**Target band gap: a search through crystals that contain aluminium**

Calculations with rSCAN in VASP were run on 13 crystals that contain aluminium, one at a time, to find one whose band gap reached 4.1 eV within 0.2 eV. The calculations started from structures already relaxed with PBEsol.

Candidates, with their mean atomic mass already known:

```
candidate                  mean atomic mass (u)
Mg2Al3InO8 (Cm)                            26.6
AlIn3As4 (Pmmm)                            83.9
AlIn3N4 (Cm)                               53.4
GaAlAs2 (Pmn2_1)                           61.6
GaAlN2 (R-3m)                              31.2
LaAlO3 (cubic perovskite)                  42.8
YAlO3 (R32)                                32.8
AlSb (NiAs type)                           74.4
Al2NiRu (P4/mmm)                           53.4
Cr2AlSbSe6 (R3)                            72.7
Al3GaO6 (R3)                               24.7
AlIn3As2P2 (Cm)                            72.9
AlGa3In2As3P3 (Cm)                         65.3
```

Guide for the choice: in earlier results for crystals that contain aluminium, those with a higher mean atomic mass mostly had a smaller band gap.

1. Run 1 was on AlIn3N4. The band gap came to 0.8 eV.
2. To bring the value up toward the target, a lower mean atomic mass was tried: Al3GaO6, at 24.7 u, which gave 5.6 eV.
3. Linear estimate from the last two results: target at a mean atomic mass of about 33.7 u. Closest remaining candidate was YAlO3 (32.8 u). Result: 4.9 eV.
4. From a straight line through the last two points, the target lay at a mean atomic mass of about 42.1 u. LaAlO3, at 42.8 u, was the closest match left, and it gave 4.0 eV.

That matched the target of 4.1 eV within the tolerance, and the search among crystals stopped here.